The aim is to find, among 10 crystals of two elements, one with a minimum direct gap of 2.226 eV, within 0.200 eV. Candidates are calculated one by one with rSCAN in GPAW 26.7.0. All geometries come from an earlier relaxation with LDA. The mean atomic mass of each candidate is already known:

| candidate | mean atomic mass (u) |
|---|---|
| ZnSe (wurtzite) | 72 |
| TiO2 (I4_1/amd) | 27 |
| SnO2 (P4_2/nmc) | 50 |
| TiO2 (P4_2/nmc) | 27 |
| HfO2 (P4_2/nmc) | 70 |
| ZrO2 (P4_2/nmc) | 41 |
| TlS (I4/mcm) | 118 |
| SiSn (wurtzite) | 73 |
| ZnSe (zinc blende) | 72 |
| Al2O3 (R-3c) | 20 |

Among crystals of two elements, a higher mean atomic mass has mostly gone with a smaller minimum direct gap in earlier results. The choice follows this trend. Starting with TiO2 (I4_1/amd) gives 2.930 eV. Too high. Next comes ZrO2, with a higher mean atomic mass of 41 u. Result: 4.708 eV. ZrO2 breaks the rule of thumb by moving away from the target. The mean atomic mass is not the only factor. The search continues from here. Since the value is too high, ZnSe (wurtzite) is tried next for its higher mean atomic mass of 72 u. It gives 2.169 eV. This is the crystal that was looked for, so the search ends.